Among 11 tin-doped crystals, I searched for one whose substitution energy equals 7.1 eV to within 0.1 eV, using r2SCAN calculations in the unnamed plane-wave code, one candidate at a time.

Each candidate's change in volume per atom was already available from earlier calculations. I list them here.

| candidate | crystal structure | defect | change in volume (%) |
|---|---|---|---|
| MoSi2 | P6_222 | Sn-doped, cell of 27 atoms | 3.808 |
| YScInN3 | Imm2 | Sn-doped, cell of 54 atoms | -0.149 |
| In3Sb2P | P3m1 | Sn-doped, cell of 24 atoms | 1.077 |
| TiAl10Mo | R-3 | Sn-doped, cell of 48 atoms | 1.084 |
| AlGaInAs3 | Cm | Sn-doped, cell of 36 atoms | 1.919 |
| Ti2GaN | P6_3/mmc | Sn-doped, cell of 32 atoms | 1.235 |
| AlGaBi2O6 | R3 | Sn-doped, cell of 40 atoms | -0.669 |
| Ga6In2Sb3As5 | P3m1 | Sn-doped, cell of 48 atoms | -0.281 |
| La2MgZn3Al4 | P-4m2 | Sn-doped, cell of 30 atoms | 1.234 |
| KNa2AsO4 | I-42m | Sn-doped, cell of 32 atoms | 3.348 |
| V3Ge | Pm-3n | Sn-doped, cell of 32 atoms | 1.682 |

Among tin-doped crystals, a larger change in volume per atom has mostly gone with a higher substitution energy in earlier results, and I chose candidates accordingly. The first candidate is Sn-doped AlGaBi2O6, whose substitution energy comes out as 0.6 eV. Since the result falls short of the target, the next candidate has a larger change in volume per atom. I took Sn-doped MoSi2 (3.808 %) and obtained 7.2 eV. With this result, the crystal meets the target value 7.1 eV, and no further candidates were needed.